### Sifting through crystals that contain hafnium for a given band gap

Calculations with PBE in VASP are made one candidate at a time, to find which of 12 crystals that contain hafnium has a band gap of 2.217 eV, within 0.090 eV.

Previous calculations supply the mean nearest-neighbour distance for all of the candidates, collected here.

| candidate | mean nearest-neighbour distance (Å) |
|---|---|
| HfSiGeSe6 (P2) | 2.36 |
| HfTaV2N4 (P3m1) | 2.13 |
| HfPdWSi (Pmmm) | 2.74 |
| HfTiPb2O6 (R3m) | 2.07 |
| Ba3HfTi2O9 (P4/mmm) | 2.18 |
| Hf2TiPb3O9 (P4/mmm) | 2.19 |
| HfCdO3 (R3c) | 2.10 |
| HfTa2Nb2C5 (R-3m) | 2.25 |
| HfTiV2O8 (Cmm2) | 1.90 |
| Zr3Hf2Se10 (C2/m) | 2.69 |
| Hf3Si3N8 (P-6) | 1.84 |
| HfSnO4 (P-4m2) | 2.05 |

Previous results offer a hint for crystals that contain hafnium: where the mean nearest-neighbour distance is larger, the band gap is mostly smaller.

First up is HfTaV2N4, with a result of 0.000 eV. To bring the value up, a crystal with a smaller mean nearest-neighbour distance is chosen: HfTiV2O8, at 1.90 Å. It gives 0.000 eV. Below the target, then. Next in line is Hf3Si3N8, chosen for its smaller mean nearest-neighbour distance of 1.84 Å, and it gives 2.246 eV. This crystal fits, and the search ends here.